For CsBr (rock salt), we searched for the pressure yielding a lattice parameter a of 6.7778 Å within 0.0100 Å, with each run calculated at the LDA level in CP2K 2026.2. Runs can be carried out only at 0, 1, 2 and 3 GPa, with no intermediate settings.

We began at 2 GPa, which yields 6.8485 Å.

So far the value is too high. It is known that pressure usually shortens the lattice parameters, and the search therefore continues with 3 GPa, for which we obtain 6.7708 Å. The result lies close enough to 6.7778 Å to fall within the tolerance, and no further runs are needed.